Task: tune the biaxial strain in the (0001) plane until MoN (P6_3mc) has a volume per atom of 10.20 Å³, within 0.02 Å³. All runs are r2SCAN in VASP 6.6.1. The available settings are limited to -1.5, -0.75, 0, +0.75 and +1.5 %, and the answer must be sought among these.

We started at 0 % and got 10.09 Å³. +0.75 % is the next setting to try, since the current value is too low and stretching a crystal usually gives it more volume. It comes out at 10.20 Å³. That matches 10.20 Å³ within the tolerance. Search finished.